We sought the biaxial strain in the (110) plane at which Zr2CuSe4 (spinel) had a volume per atom of 23.437 Å³, within 0.020 Å³, and answered the question with GFN1-xTB in tblite 0.8.0. No settings other than -0.5, 0, +0.5 and +1 % could be used for the runs.

The value obtained in the first run, at 0 %, was 23.328 Å³. Because stretching a crystal usually gives it more volume, and the value up to this point was too low, +1 % was taken as the next setting. It yielded 23.547 Å³. By a linear estimate through the last two points, the target lay at about +0.50 %. At +0.5 %, the nearest setting that could be used, the result was 23.436 Å³. The result was therefore close enough to the target of 23.437 Å³, and no further runs were made.